## Setting the mean nearest-neighbour distance of GeO2 (Pbcn) through the shear strain between [010] and [100]

Which shear strain between [010] and [100] brings the mean nearest-neighbour distance of GeO2 (Pbcn) to 1.8485 Å? We accept anything within 0.0004 Å. To find out, we run rigid-ion Morse in LAMMPS. There are runs at 0, +1.5, +3 and +4.5 %. Those are the only settings we can use.

The first run is at +1.5 %. It gives 1.8467 Å. Too low. With only one point, the direction is unclear. A second run at +4.5 % gives 1.8397 Å. We moved away from the target. Turning around, we run at 0 % and get 1.8484 Å. That is close enough to the target. The search took three runs.